Pressure required for a target band gap in Ga2S3 (Cc)

Search over pressure for Ga2S3 (Cc). Goal: band gap 3.05 eV ± 0.01 eV. Each run uses HSE06 in the unnamed code. Geometry relaxation was done separately, with r2SCAN. Runs are available only at 0, 2, 4 and 8 GPa.

Starting at 8 GPa, the calculation gives 3.19 eV.

Run one sat at the edge of the available settings and came out too high. With one side left to search, 2 GPa is next. Result: 3.05 eV.

The result lies within tolerance. Total: two runs.